For InAs (zinc blende), we look for the share of As replaced by P that gives a volume per atom of 29.568 Å³ (within 0.200 Å³). Calculations with PBE in the unnamed code will tell us. We can only run the calculation at a fixed set of settings. These are 0, 25, 50, 75 and 100 %.

Our starting point is 25 %. There the value is 28.803 Å³.

The result lies below the target. One run gives no direction, so we test 0 %. That gives 29.618 Å³.

This is within the tolerance, and the search ends. In total we made two runs.